The task is to locate the strain along [010] under uniaxial stress at which BeSiN2 (Pna2_1) reaches a band gap of 4.78 eV, with a tolerance of 0.02 eV. Calculations were done with LDA in GPAW. Relaxation of the crystal structures had been carried out with PBEsol beforehand. Runs are available only at -2.4, -1.6, -0.8 and 0 %.

At -0.8 %, the starting point, the result is 4.90 eV. A second point is needed to find the direction, as the value is too high. At -1.6 % it is 4.83 eV.

From the last two points, a linear estimate places the target at about -2.17 %. The run at -2.4 %, the closest setting, returns 4.75 eV. Since the results for -2.4 % and -1.6 % enclose the target of 4.78 eV and both lie outside the tolerance, no available setting works. Of the two, -2.4 % is closer, giving 4.75 eV. A straight line between them meets the target near -2.10 %.